I looked for the biaxial strain in the (001) plane at which Ba2Ti2Fe2As4O (I4/mmm) has a mean nearest-neighbour distance of 2.522 Å, within 0.002 Å. The runs used CHGNet 0.3.0 in the chgnet package. Keep in mind that the settings are limited to 0, +1.2, +2.4 and +3.6 %.

The first run, at 0 %, gave 2.512 Å. We are too low at this point. It is known that stretching a crystal usually moves its atoms apart. That points to +1.2 %, which gives 2.523 Å. This lies within the tolerance of the target. The search took two runs.